We search 15 crystals of three elements for a Young's modulus of 260 GPa, within 10 GPa. Each candidate is calculated in turn with revPBE in SIESTA. For each candidate, the volume per atom from earlier calculations is shown in the table.

| candidate | structure | volume per atom (Å³) |
|---|---|---|
| Al3As2P | P3m1 | 23.10 |
| HfGeO4 | Cmmm | 11.64 |
| LaScO3 | cubic perovskite | 13.77 |
| ZrHfN2 | P4/mmm | 12.13 |
| TiWC2 | P4/mmm | 10.39 |
| ReWO6 | P4/mmm | 13.85 |
| YAlN2 | P3m1 | 14.69 |
| CaAg2O2 | C2/c | 19.20 |
| BaTaO3 | cubic perovskite | 14.21 |
| MgCd3Se4 | P3m1 | 30.52 |
| MgZnF4 | Cmmm | 12.41 |
| Pb2SeS | P3m1 | 30.38 |
| Co2NiS4 | C2/m | 14.67 |
| ZrTiC2 | P4/mmm | 11.89 |
| ScInN2 | R-3m | 12.56 |

Earlier data on crystals of three elements show a trend. A larger volume per atom mostly comes with a lower Young's modulus. The search begins with Co2NiS4. The calculated Young's modulus is 115 GPa. This is too low. A crystal with a smaller volume per atom is next: HfGeO4, with 11.64 Å³. It gives 259 GPa. This is the crystal sought. The search ends after two runs.